Pressure needed to reach a target density in K4PbO4 (P-1)

The task is to find the pressure at which K4PbO4 (P-1) has a density of 3.853 g/cm³, to within 0.010 g/cm³. The calculations use r2SCAN in VASP. The runs were limited to 0, 0.5, 1 and 1.5 GPa, and any answer has to be chosen from among these settings.

The first run, at 0 GPa, gives 3.778 g/cm³. The value so far is too low. Since pressure raises the density, the next setting to try is 0.5 GPa, which gives 3.831 g/cm³. The last step went the right way but not far enough, so the next run goes further, to 1.5 GPa. It gives 3.932 g/cm³. The runs at 0.5 GPa and 1.5 GPa lie on either side of the target. At 1 GPa, between them, the value is 3.881 g/cm³. No available setting meets the target. Of the neighbouring settings 0.5 GPa and 1 GPa, whose results bracket 3.853 g/cm³, neither is close enough, and 0.5 GPa comes nearest with 3.831 g/cm³. Linear interpolation between them puts the target at about 0.72 GPa.